## The biaxial strain in the (001) plane at which MgZnO2 (Cm) reaches a target in-plane stress

This section describes how I searched for the biaxial strain in the (001) plane at which the in-plane stress of MgZnO2 (Cm) equals 1.45 GPa within 0.30 GPa, with calculations at the LDA level in SIESTA 5.4.2. Only -1.5, -0.75, +0.75 and +1.5 % can be used as settings.

The first run, at -0.75 %, gives -1.38 GPa. The value so far is too low. Since more stretching needs more tensile stress, I moved to +1.5 %, which gave 2.65 GPa. A linear estimate from the last two points gives about +0.83 %, so I chose the nearest available setting, +0.75 %. This yields 1.35 GPa. The value is within the tolerance, so the search was complete after three runs.